Among 13 crystals of the NiAs type, we want one with a shear modulus of 14 GPa, accepting a deviation of up to 2 GPa. The candidates are run one by one with MACE-MPA-0 in MACE.

Earlier calculations already give the mean nearest-neighbour distance for every candidate. These values are collected here.

```
candidate	mean nearest-neighbour distance (Å)
PtPb	2.83
PtBi	2.85
InN	2.36
PtSb	2.79
AuSn	2.87
GaP	2.58
PdSb	2.79
SmY	3.57
FePd	2.69
CoCu	2.50
TiN	2.11
AlAs	2.65
NiSb	2.61
```

For crystals of the NiAs type, previous results suggest that the mean nearest-neighbour distance and the shear modulus tend to move in opposite directions: a larger mean nearest-neighbour distance mostly means a lower shear modulus. The search makes use of this.

Our first calculation was for InN. Its shear modulus is 46 GPa.

The target lies lower, so we went to a crystal with a larger mean nearest-neighbour distance: NiSb, at 2.61 Å, which gives 57 GPa.

The result for NiSb moved away from the target, against the rule of thumb, so the mean nearest-neighbour distance is not all that counts. Since the value is too high, we picked AuSn, which has a larger mean nearest-neighbour distance of 2.87 Å. The result is 15 GPa.

This is within the tolerance, so this crystal is the one sought.